### Finding the biaxial strain in the (100) plane that gives GaAlP2 (P-4m2) a chosen minimum direct gap

The question here is which biaxial strain in the (100) plane sets the minimum direct gap of GaAlP2 (P-4m2) to 1.701 eV, within 0.030 eV, and we answer it with r2SCAN+D3(BJ) calculations in GPAW. For the structures, we rely on a prior relaxation with PBEsol. The available settings are -2.4, -1.6, -0.8 and 0 %, and no others.

Our first run uses −2.4 % and returns 1.482 eV. A first result below the target at the outermost setting leaves only one direction open. The search therefore turns to −0.8 % and finds 1.859 eV. A linear estimate from the last two runs places the target near −1.47 %. We run at −1.6 %, the closest setting available, and obtain 1.683 eV. With this value inside the tolerance, no further run is needed.

The runs described so far appear in the following table in the order of their completion.

```
strain (%)  minimum direct gap (eV)
−2.4                          1.482
−0.8                          1.859
−1.6                          1.683
```